Calculations at the LDA level with SIESTA 5.4.2 were used to find the strain along [100] under uniaxial stress for which the volume per atom of SnSe (Cmcm) equals 25.285 Å³ to within 0.020 Å³. The available settings are restricted to -3, -2, -1 and 0 %.

A value of 25.495 Å³ resulted from the initial run at 0 %.

The value obtained so far was too high. Since stretching a crystal usually gives it more volume, the search moved to −2 %, which gave 25.316 Å³.

A further step in the same direction was taken to −3 %, because the previous one had fallen short. This gave 25.234 Å³.

No setting was found that meets the tolerance. The results for −3 % and −2 %, two neighbouring settings, lie on either side of 25.285 Å³. With 25.316 Å³, −2 % comes closest. Interpolating linearly between the two results gives an estimate of about −2.4 %.